The goal is a formation energy of -0.382 eV/atom, within 0.080 eV/atom, among 14 crystals of four elements. We calculate candidates one by one with PBE in VASP 6.6.1.

The table below lists the volume per atom of each candidate from earlier calculations.

```
candidate    structure  volume per atom (Å³)
NaNb2HO6            R3                 12.27
SrMgTeO           Cmcm                 23.47
Li2BiSbO4         Pmma                 13.72
KAu4GeSn          Ima2                 23.66
Si8Ge6SnPb5         Pm                 27.35
Hf2TiTaO8        P-4m2                 10.85
BaGaCuP2         I-4m2                 20.91
GaIn2BP4         P-4m2                 20.80
ZrSiSnS6          P3m1                 20.27
LaCo2BO6           R32                 10.51
HfTa2WSi4           Pm                 15.62
Ti2TaNbN4         P2/m                 10.21
Al5GaAsP5         Pmm2                 21.28
ZrNbGe2O6       P4/mmm                 13.53
```

The choice of candidates follows earlier results for crystals of four elements, in which those with a larger volume per atom mostly show a higher formation energy.

Our first calculation, for Li2BiSbO4, yields -1.450 eV/atom. Too low, so we pick ZrSiSnS6, with a larger volume per atom of 20.27 Å³, and get -0.384 eV/atom. The search therefore ends with this crystal as the one we are looking for.